Finding the biaxial strain in the (001) plane that gives ZrHf3O8 (C2/m) a chosen volume per atom

Using GPAW with LDA, runs at several values of the biaxial strain in the (001) plane are made until the volume per atom of ZrHf3O8 (C2/m) is within 0.01 Å³ of 12.12 Å³. Runs are available only at the following settings: -3, -2, -1 and 0 %.

At 0 %, the starting point, the result is 12.20 Å³.

The value so far is too high. Since stretching a crystal usually gives it more volume, the next setting to try is −2 %, and it gives 12.02 Å³.

The last two runs, joined by a straight line, give an estimate of about −0.9 %. The next run therefore goes to −1 %, the nearest available setting, giving 12.11 Å³.

That is within the tolerance, so the search ends here.

Here is the full list of runs, kept in the order in which they were made.

| strain (%) | volume per atom (Å³) |
|---|---|
| 0 | 12.20 |
| −2 | 12.02 |
| −1 | 12.11 |